Here 10 films that contain magnesium are screened for an ionisation energy of 4.8 eV, with a tolerance of 0.1 eV, by calculating one candidate after the other with PBE in GPAW 26.7.0.

The candidates and their mean nearest-neighbour distances, as obtained in earlier calculations, are as follows:

```
candidate,crystal structure,film,mean nearest-neighbour distance (Å)
MgZnSe2(11-20),P3m1,6.2 Å,2.46
SrMgTeSe(11-20),R3m,4.3 Å,2.71
Mg2Sn(111),antifluorite,11.8 Å,2.89
MgSe(110),rock salt,9.7 Å,2.66
MgSiO3(11-20),R3c,7.3 Å,1.74
MgZn3O4(10-10),–,"11 Å, Mg at the surface",1.95
MgZnO2(11-20),R3m,6.5 Å,1.92
MgSn2O3(010),P2_1/m,6.0 Å,2.07
MgHg2Te2Se(100),I-4m2,9.2 Å,2.73
MgS(001),rock salt,12.9 Å,2.57
```

Earlier results for films that contain magnesium show that those with a larger mean nearest-neighbour distance mostly have a lower ionisation energy, which helps guide the choice of the next candidate. The first candidate is MgSiO3(11-20), and its ionisation energy comes out at 6.7 eV. Being too high, this calls for a candidate with a mean nearest-neighbour distance that is larger. MgSe(110), at 2.66 Å, gives 4.8 eV. This is the one we were after, which ends the search after two runs.